We look for a volume per atom of 18.9 Å³, within 0.5 Å³, among 9 crystals that contain lithium. The volume per atom is calculated with PBE in VASP 6.6.1, one candidate at a time.

The mean atomic mass is already known for every candidate. Here it is:

| candidate | structure | mean atomic mass (u) |
|---|---|---|
| LiTbBr3 | P4mm | 81.1 |
| Li2AlO | P6/mmm | 14.2 |
| Li3F2 | C2 | 11.8 |
| LiH | P-3m1 | 4.0 |
| LiCl | Pm | 21.2 |
| LiIrP4 | F-43m | 53.8 |
| Li2GaC6 | F-43m | 17.3 |
| LiPS3 | Fm-3m | 26.8 |
| LiMgCl2 | P1 | 25.5 |

We can lean on earlier results for crystals that contain lithium. In those, crystals with a higher mean atomic mass mostly had a larger volume per atom. The choice follows this trend. We start with LiCl. The result is 17.1 Å³. That is too low. So next we pick a crystal with a higher mean atomic mass: LiPS3, at 26.8 u. It gives 19.2 Å³. That is close enough to 18.9 Å³. This crystal is the one we wanted.